The question is which of 10 crystals that contain sulfur has a degree of spin polarisation near the Fermi level of 20.0 %, within 3.0 %. The degree of spin polarisation near the Fermi level is calculated with PBEsol in FLEUR, one candidate at a time.

For each candidate the mean atomic mass is already available:

| candidate | mean atomic mass (u) |
|---|---|
| Eu3SO2 (P-3m1) | 86.66 |
| Sm2TeS2 (P-3m1) | 98.49 |
| GdS (rock salt) | 94.66 |
| Sr2VReS6 (Fm-3m) | 60.48 |
| Mn2TlS2 (I4/mmm) | 75.68 |
| VMnCS (P3m1) | 37.49 |
| GdS (zinc blende) | 94.66 |
| TbS (rock salt) | 95.50 |
| LaFeS3 (cubic perovskite) | 58.19 |
| Mn2ZnS3 (Immm) | 45.24 |

Among crystals that contain sulfur, a higher mean atomic mass has mostly gone together with a higher degree of spin polarisation near the Fermi level in earlier results, and we can use that to pick candidates.

For LaFeS3, the first one tried, the degree of spin polarisation near the Fermi level is 70.1 %. To bring the value down, the next candidate needs a lower mean atomic mass. That is VMnCS, with 37.49 u, which gives 14.5 %. Fitting a straight line to the last two results gives a mean atomic mass of about 39.54 u. The remaining candidate closest to that is Mn2ZnS3 (45.24 u), and it comes out at 18.3 %. So this crystal is the one, found after three runs.